## Crystals of three elements: identification of a crystal with a specified effective hole mass

Target: effective hole mass of 0.699 mₑ, within 0.030 mₑ, among 11 crystals of three elements. Method r2SCAN+rVV10, program VASP 6.6.1, one candidate per run. Relaxation of the structures had been done with r2SCAN+D3(BJ) in advance. Earlier calculations give the minimum direct gap of all candidates. They are collected in the following table.

```
candidate,minimum direct gap (eV)
ScB6N7 (Fmm2),2.9
GaIn3Te4 (Pm),0.6
Bi6Te7Se2 (C2/m),0.7
WAsBr (P6_3mc),1.2
WMo3S8 (Imm2),1.7
HfSn4Se10 (P-3m1),1.2
WMoS4 (Pmmn),1.7
Ga7InSe8 (P3m1),1.2
SbPO4 (P2_1/m),5.0
In4Se3S (Cm),0.9
Ga2SeS (C2/m),1.6
```

In earlier results for crystals of three elements, the effective hole mass is mostly larger where the minimum direct gap is larger. This was taken as a guide for the search among crystals of three elements. The search begins with In4Se3S, which gives 0.253 mₑ. Since the result is too low, WMo3S8 follows, its minimum direct gap being larger at 1.7 eV. It gives 0.706 mₑ. The crystal sought is therefore this one. No further candidates were examined.